**Setting the minimum direct gap of BN (wurtzite) through the thickness of a film with (11-20) faces**

We determine the thickness of a film with (11-20) faces for which the minimum direct gap of BN (wurtzite) comes to 5.510 eV, within 0.020 eV, by a sequence of calculations with HSE06@PBE in GPAW. The structures used here are those obtained earlier by relaxation with PBEsol. At settings other than 5.1, 6.4, 7.6 and 8.9 Å, no runs could be done.

The first run, at 5.1 Å, gives 5.433 eV. Since the search began at an end of the range and the result there is too low, only one side of the range is left to examine. The calculation at 6.4 Å gives 5.513 eV. The result therefore agrees with the target of 5.510 eV within the tolerance, and no further run is needed.